The task is to find the biaxial strain in the (001) plane at which HfWO4 (Cmmm) has a density of 10.07 g/cm³, within 0.01 g/cm³, using PET-OMAD-S calculations in UPET. Not every setting is open to calculation. Runs can be carried out at -1.5, -1, -0.5 and 0 % only.

Starting at 0 %, the calculation gives 9.99 g/cm³. The result so far is too low, and physics points the way: stretching a crystal usually lowers its density. Moving accordingly to −1 % gives 10.08 g/cm³. Close enough: the search is complete. For exactly 10.07 g/cm³, interpolation between the runs gives a setting of about −0.889 %.